Using Quantum ESPRESSO with PBEsol, we determined which strain along [001] under uniaxial stress brings the density of Ti4Si7Ge (C2) to 4.51 g/cm³, allowing a deviation of 0.01 g/cm³. Runs are available at -3, -1.5, 0, +1.5 and +3 % and at no other settings.

A calculation at -3 % gives a value of 4.64 g/cm³. Because stretching a crystal usually lowers its density, a result that is too high points towards 0 %. The calculation at that setting gives 4.56 g/cm³. A linear estimate based on the last two points places the target near +1.9 %. We therefore ran at +1.5 %, the closest setting available, and obtained 4.51 g/cm³. This meets the target within the tolerance, and the search is therefore complete.

For completeness, the calculations are collected in the following table in chronological order.

| strain (%) | density (g/cm³) |
|---|---|
| -3 | 4.64 |
| 0 | 4.56 |
| 1.5 | 4.51 |